Out of 16 crystals with the Heusler structure, one is sought whose minimum optical phonon frequency equals 125.62 cm⁻¹ within 5.00 cm⁻¹. The minimum optical phonon frequency is computed candidate by candidate with PET-OMat-S in UPET. The mean nearest-neighbour distance of every candidate is known from earlier calculations. The following table collects these values.

\begin{tabular}{lr}
\hline
candidate & mean nearest-neighbour distance (Å) \\
\hline
TaAlFe2 & 2.556 \\
GaCoW2 & 2.649 \\
NiAg2Sn & 2.824 \\
Ni2AuSn & 2.680 \\
MgZn2Ag & 2.787 \\
LaInCu2 & 2.974 \\
MnRh2Sn & 2.725 \\
Al2CoAu & 2.634 \\
Li2MgTl & 2.921 \\
CaCdPt2 & 2.930 \\
MgZn2Hg & 2.884 \\
Ti2RuMo & 2.702 \\
MnAlCu2 & 2.565 \\
Cu2AuSn & 2.763 \\
TiMnRh2 & 2.660 \\
NbRuMo2 & 2.744 \\
\hline
\end{tabular}

Earlier results for crystals with the Heusler structure show that the mean nearest-neighbour distance and the minimum optical phonon frequency mostly move in opposite directions. This trend guides the choice of candidates. The first candidate is MgZn2Hg. Its minimum optical phonon frequency comes out as 83.26 cm⁻¹. The target lies above this value. The next crystal should have a smaller mean nearest-neighbour distance, and Cu2AuSn, at 2.763 Å, is chosen. Its result is 92.88 cm⁻¹. This result is too low. A crystal with a smaller mean nearest-neighbour distance is taken next. This is Ni2AuSn, with a mean nearest-neighbour distance of 2.680 Å, and it gives 127.68 cm⁻¹. With this result the sought crystal is found. The search is complete.